The task was to find which of 13 crystals of space group I4/mmm that contain oxygen had a formation energy of -1.7721 eV/atom, within 0.0700 eV/atom. The formation energy was calculated with PBEsol in VASP 6.6.1 for one candidate at a time.

For each candidate, the volume per atom was known from earlier calculations. The values were as follows.

```
candidate    volume per atom (Å³)
KAgO                        21.62
Ba2CuCl2O2                  19.25
K4Br2O                      30.79
Ba2Hg3As2O2                 21.52
Sr2Zn3As2O2                 17.20
Sr2SiO4                     11.93
LiCuO                       11.20
Ba2CuWO6                    13.21
Ca2SnO4                     13.71
Pb5S4O                      24.05
Sr2MoO4                     13.81
Sr8Sb4H2O                   28.07
Mg3Cd2O5                    11.17
```

The choice was guided by earlier results for crystals of space group I4/mmm that contain oxygen, in which a larger volume per atom was mostly found together with a higher formation energy.

For the first candidate, Sr2MoO4, the formation energy was -2.6209 eV/atom.

To bring the value up, a candidate with a larger volume per atom was needed. The choice was Ba2Hg3As2O2, at 21.52 Å³, and its result was -0.9919 eV/atom.

A linear estimate based on the last two results gave a volume per atom of about 17.83 Å³. The closest remaining candidate, Sr2Zn3As2O2 at 17.20 Å³, gave -1.3437 eV/atom.

After three runs, the search ended without a match. Based on the results so far and the rule that guided the search, the wanted crystal should have had a volume per atom between 13.81 Å³ and 17.20 Å³, but none of the untried candidates fell in that range. The closest result was that of Sr2Zn3As2O2, at -1.3437 eV/atom.